# Finding the pressure that gives W (bcc) a chosen product of resistivity and mean free path

The task was to set the pressure so that W (bcc) had a product of resistivity and mean free path of 8.26 ×10⁻¹⁶ Ω m², within 0.04 ×10⁻¹⁶ Ω m². Calculations with revTPSS in VASP 6.6.1 answered it. The answer had to come from runs at 0, 5, 10 and 15 GPa. Those were the only settings allowed.

A first run at 0 GPa came out at 8.49 ×10⁻¹⁶ Ω m². The first run had used the setting at one end of the range. Its result was too high. Only settings on one side were left. The next was 5 GPa. It gave 8.25 ×10⁻¹⁶ Ω m². This lay within the tolerance of the target, so we stopped.